**Adjusting the volume per atom of TaNbC2 (C2/m) by share of Ta replaced by V**

The question for TaNbC2 (C2/m) is at which share of Ta replaced by V its volume per atom reaches 10.46 Å³, within 0.07 Å³. We answer it with PBE calculations in CP2K 2026.2. We cannot choose the setting freely, because runs are possible only at 0, 33.3, 66.7 and 100 %.

A first calculation at 0 % yields 11.24 Å³. Since the first run, made at the end of the range, gave a value that was too high, every setting that could lower it lies on the same side. We take 33.3 % next and find 10.96 Å³. A linear estimate based on the last two runs places the target at roughly 93 %. At 100 %, the closest setting we can use, the result is 10.26 Å³. A straight line through the last two runs reaches the target at about 81 %. The nearest setting available is 66.7 %, which gives 10.62 Å³. The settings 66.7 % and 100 % are neighbours in the available range, and the target of 10.46 Å³ lies between their results, yet neither result falls within the tolerance. The closer of the two is 66.7 %, with 10.62 Å³. A straight line between the two results reaches the target at about 81 %.